The question here is at which pressure the change in volume per atom of HfSn3O8 (I-42m) reaches -1.3 %, within 0.2 %. We answer it with PET-MAD-S 1.6 calculations in UPET 0.3.1. Only a fixed set of settings is available for runs, namely 2.5, 5, 7.5 and 10 GPa.

We start at 5 GPa and get -2.7 %. That is too low, and from one run we cannot tell which way to go, so the second run is at 2.5 GPa. It gives -1.4 %. The target of -1.3 % is met within the tolerance, and the search ends here.